## Elastic constant C44 across crystals that contain barium and the search for a target value

The question here is which of 11 crystals that contain barium has an elastic constant C44 of 34 GPa, within 1 GPa. The elastic constant C44 is calculated with PBEsol in VASP, one candidate at a time.

Earlier calculations give the formation energy for every candidate, as follows:

```
candidate    structure  formation energy (eV/atom)
BaPbO2            R-3m                      −1.484
BaSrTi2O6          R3m                      −3.267
BaNaZr2O6       P4/mmm                      −2.927
BaTeS2         P-42_1m                      −1.147
Ba2LaTaO6        Fm-3m                      −3.178
BaSrCu2S2F2       P4mm                      −2.117
Ba2CaMoO6        Fm-3m                      −2.796
BaHfN2          P4/nmm                      −1.508
BaAlSn           P-6m2                      −0.496
Ba2CaTeO6        Fm-3m                      −2.498
BaCa2Sb2         P-3m1                      −1.057
```

In earlier results for crystals that contain barium, the ones with a higher formation energy were mostly the ones whose elastic constant C44 was lower, and that guided the order of the search.

1. The first candidate was BaCa2Sb2, with an elastic constant C44 of 25 GPa.
2. Too low, so the search moved to a lower formation energy. The next candidate, BaHfN2 with −1.508 eV/atom, gave 34 GPa.

Since that is close enough to 34 GPa, this crystal is the one the search was meant to find, and the search ends after two runs.